ZnPt (P4/mmm): which pressure gives a minimum optical phonon frequency of 157.01 cm⁻¹, to within 0.80 cm⁻¹? Calculations with PET-OMAD-S in UPET should answer this. Only 0, 2.5, 5 and 7.5 GPa can be run, and nothing else is available.

Run 1, at 5 GPa, gives 168.51 cm⁻¹. Too high so far, and one run does not show which way to move. Second run at 7.5 GPa: 173.92 cm⁻¹. From a linear estimate the target lies at about −0.3 GPa. The run at 0 GPa, as near as is available, gives 157.18 cm⁻¹. Inside the tolerance, so search finished. Total: three runs.